At which biaxial strain in the (0001) plane does Eu2TeSe (R-3m) attain a density of 6.64 g/cm³, within 0.01 g/cm³? The question was addressed by a series of PBE calculations in VASP. Of all conceivable settings, runs are possible only at -1.6, -0.8, 0, +0.8 and +1.6 %.

An initial calculation at 0 % resulted in 6.76 g/cm³. It is known that stretching a crystal usually lowers its density. Because the current value is too high, +1.6 % was chosen next, and it yielded 6.64 g/cm³. This is within the tolerance of the target, and the search was ended after two runs.